Here the task is to find which biaxial strain in the (100) plane gives InAlN2 (Cm) a density of 5.451 g/cm³, within 0.020 g/cm³, and PBEsol calculations in GPAW do the work. What we have to work with is a fixed set of settings, namely -1.2, 0, +1.2 and +2.4 %.

First we try 0 %. That gives 5.505 g/cm³. What we have so far is too high. Physics helps here: stretching a crystal usually lowers its density. Following that, the next setting is +2.4 %, and it gives 5.342 g/cm³. Drawing a straight line through the last two points puts the target near +0.8 %, so we go to +1.2 %, the closest available setting, and get 5.421 g/cm³. No available setting reaches the target. Between 0 % and +1.2 %, which are neighbours, the results straddle 5.451 g/cm³ without either landing within the tolerance. The closer result belongs to +1.2 %, at 5.421 g/cm³, and if we draw a straight line between the two points, the target falls at about +0.8 %.